### Screening crystals of space group P2/m for a target mean nearest-neighbour distance

Among 11 crystals of space group P2/m, we look for one with a mean nearest-neighbour distance within 0.010 Å of 2.694 Å. Calculations with rev-vdW-DF2 in VASP are run for one candidate at a time. We already know the mean atomic mass of each candidate. The values are these:

| candidate | mean atomic mass (u) |
|---|---|
| CrAsSe4 | 74 |
| Pt2Se3S | 110 |
| CrPtSe4 | 94 |
| ZrHfTe2Se2 | 114 |
| HfPdS4 | 69 |
| NbFeSe4 | 77 |
| PtMoTe4 | 134 |
| HfTaSe4 | 113 |
| ZrPtS4 | 69 |
| MgZnI4 | 100 |
| NbFeS4 | 46 |

The choice is guided by earlier results for crystals of space group P2/m, in which a higher mean atomic mass mostly comes with a larger mean nearest-neighbour distance.

We begin with ZrHfTe2Se2. Its mean nearest-neighbour distance comes out as 2.749 Å. Too high. A lower mean atomic mass should help, so the next candidate is Pt2Se3S, with a mean atomic mass of 110 u. It gives 2.482 Å. Too low. A higher mean atomic mass should help, so the next candidate is HfTaSe4, with a mean atomic mass of 113 u. It gives 2.623 Å. The search therefore ends without a match. Taken together, the results so far and the rule that guided the search place the mean atomic mass of the wanted crystal between 113 u and 114 u, yet none of the untried candidates falls in that range. The nearest value came from ZrHfTe2Se2, at 2.749 Å. This conclusion rests on three runs.